The search is among 11 crystals of space group Pm. The target is a formation energy of -0.96 eV/atom, within 0.03 eV/atom. Calculations are made singly, with PBE+D3(BJ) in GPAW 26.7.0. Earlier work provides mean nearest-neighbour distance for each candidate, as listed in the following table.

| candidate | mean nearest-neighbour distance (Å) |
|---|---|
| TaSn3Te3Se5 | 2.704 |
| HfVSe3S | 2.484 |
| ZrHf3Se2S6 | 2.561 |
| Ga2Sb2TeSe4S | 2.621 |
| W2Mo2SeS7 | 2.412 |
| GeSnSeS3 | 2.488 |
| TiSn3Se5S3 | 2.586 |
| GaInTe2 | 2.648 |
| ScSb3Te5Se | 2.877 |
| W4As3Te2I3 | 2.635 |
| TaNbPt2Se7S | 2.502 |

The choice is guided by earlier results for crystals of space group Pm. In these, a larger mean nearest-neighbour distance mostly went with a higher formation energy. The first candidate is W4As3Te2I3. Its formation energy comes out as 0.11 eV/atom. The result is too high. A smaller mean nearest-neighbour distance is therefore sought. W2Mo2SeS7 is chosen (2.412 Å), and it gives -0.95 eV/atom. With this crystal, the search is complete after two runs.